This search aimed to find the pressure that brings the band gap of Al2B2AsN3 (Pmm2) to 1.199 eV, within 0.050 eV. All runs used mBJ in VASP. The structures used here had been relaxed beforehand with rVV10. Runs were only possible at 0, 2, 4, 6 and 8 GPa.

At 0 GPa, the first calculation gave 1.923 eV. After the first run at the end of the range gave too high a value, the only settings left were on one side of it. We ran 4 GPa next. The result was 1.378 eV. Following a straight line through the last two points, the target should be reached near 5.3 GPa. We used 6 GPa, the nearest available setting, and obtained 1.166 eV. This was within the tolerance, so the search ended after three runs.